This section looks at the transverse strain of AlPd (CsCl type). We look for the strain along [110] under uniaxial stress where it equals 0.62 %, within 0.06 %. All runs use PBE in CP2K 2026.2. The runs are limited to -1.6, -0.8, +0.8 and +1.6 %.

We begin with a run at +0.8 %. It gives -0.27 %. It is known that a crystal that is stretched in one direction usually shrinks across it. The current value is too low, so the next setting was -1.6 %. This run gave 0.61 %. This meets the target. The setting is -1.6 %, and the value is 0.61 %. The search took two runs.